The question here is which biaxial strain in the (110) plane brings the minimum direct gap of Ba2ZrTiO6 (P4/mmm) to 2.34 eV, within 0.01 eV. We answer it with PBEsol calculations in SIESTA 5.4.2. Before these calculations, the structures had been relaxed with r2SCAN. Runs are possible at -2, -1, 0, +1 and +2 %, and at no other settings.

The first run, at 0 %, gives 2.27 eV. That is too low, and a single run does not show which way to go, so the next run is at −1 %. It gives 2.30 eV. On a straight line through the last two points, the target sits at about −2.3 %. The closest setting available is −2 %, with a result of 2.34 eV. With this result inside the tolerance, the search is complete after three runs.